Goal: find the share of N replaced by C at which the lattice parameter a of HfN (rock salt) equals 4.5594 Å to within 0.0060 Å. Method: PBE calculations in VASP. Only the following settings can be used in a run: 0, 25, 50, 75 and 100 %.

We start at 100 %. The result is 4.6470 Å. The result of the first run, made at the edge of the range of settings, was above the target. This leaves settings on one side only. Of these, 75 % is run next, with the result 4.6191 Å. A straight line through the last two runs reaches the target at about 22 %. The nearest available setting is 25 %, and it gives 4.5623 Å. The result meets the target of 4.5594 Å within the tolerance. The search stops here.